The pressure is varied until the mean nearest-neighbour distance of Au4SnPbP4 (Amm2) comes to 2.3960 Å, within 0.0020 Å. The runs use PBE in the unnamed code. Runs can only be done at 0, 1, 2 and 4 GPa.

Starting at 4 GPa, the calculation gives 2.3805 Å. So far the result is too low. It is known that pressure usually brings the atoms closer together. This points to 1 GPa as the next setting, which gives 2.4026 Å.

A straight line through the last two runs reaches the target at about 1.9 GPa. The nearest available setting is 2 GPa, which gives 2.3948 Å. This is within the tolerance. The search is complete.

The following table gives each run in sequence, from first to last.

```
pressure (GPa)  mean nearest-neighbour distance (Å)
4                                            2.3805
1                                            2.4026
2                                            2.3948
```